**On the pressure at which ZrNbSiGe (Pmm2) attains a prescribed lattice parameter c**

We seek the pressure at which ZrNbSiGe (Pmm2) attains a lattice parameter c of 4.617 Å, within 0.010 Å, using LDA calculations in VASP. Calculations are, however, available only at 0, 3, 6 and 12 GPa, so the answer must be drawn from these settings alone.

We begin at 3 GPa, which gives 4.770 Å.

It is known that pressure usually shortens the lattice parameters. As the result obtained so far is too high, the search moves accordingly to 12 GPa, where the value is 4.613 Å.

This agrees with the target of 4.617 Å to within the tolerance, and the search ends after two runs.